At which biaxial strain in the (001) plane does the band gap of TiFe2Sn (Heusler) reach 0.30 eV within 0.01 eV? Determined by calculations with r2SCAN in GPAW 26.7.0. Geometries come from a relaxation with PBEsol. Of all settings, only -1.5, -1, -0.5 and 0 % can be used for runs.

Starting at 0 %, the result is 0.40 eV.
With the value from the extreme setting too high, the search moves inward to -1 %, which gives 0.34 eV.
The last two runs, joined by a straight line, put the target near -1.67 %. At -1.5 %, the closest setting available: 0.30 eV.
That matches 0.30 eV within tolerance, and the search stops here, after three runs.